For SiGeO4 (Cmmm), the strain along [010] under uniaxial stress giving a density of 5.00 g/cm³ within 0.01 g/cm³ is located with PBE calculations in VASP. Runs are restricted to 0, +1, +2 and +3 %, and no other settings can be used.

At 0 %, a value of 5.14 g/cm³ is obtained.

It is known that stretching a crystal usually lowers its density. With the current value too high, +2 % was therefore chosen next, and 5.05 g/cm³ was obtained.

A linear estimate from the last two runs puts the target near +3.1 %. At +3 %, the closest setting available, 5.01 g/cm³ is obtained.

This is within the tolerance, and the search ends.

The table below gives every run described above, in the sequence in which the runs were carried out.

```
strain (%),density (g/cm³)
0,5.14
2,5.05
3,5.01
```